## Picking one of the crystals of the NiAs type by its basal-plane thermal expansion coefficient at 300 K

This section searches 9 crystals of the NiAs type for one with a basal-plane thermal expansion coefficient at 300 K of 13.2 ×10⁻⁶/K. A deviation of 0.3 ×10⁻⁶/K is allowed. Each candidate is calculated separately with PBEsol in VASP.

The table below lists the shear modulus of each candidate. These values come from earlier calculations.

```
candidate,shear modulus (GPa)
NiSb,56.77
PtSb,35.52
CoBi,60.31
CdSe,13.23
PdSb,35.11
VP,114.36
PtPb,35.06
TiS,104.52
TiAs,68.71
```

Among crystals of the NiAs type, a higher shear modulus mostly goes with a smaller basal-plane thermal expansion coefficient at 300 K. This is known from earlier results. It helps us choose the next candidate.

I started with CdSe. The calculation gives 17.7 ×10⁻⁶/K.

Since the value is too high, the search moves to a higher shear modulus. The next candidate is NiSb, with 56.77 GPa. It gives 11.6 ×10⁻⁶/K.

The last two results define a straight line. On this line, the target lies at a shear modulus of about 45.35 GPa. The next candidate is PtSb, with 35.52 GPa. It gives 13.0 ×10⁻⁶/K.

The target of 13.2 ×10⁻⁶/K is met within the tolerance. The search over crystals took three runs.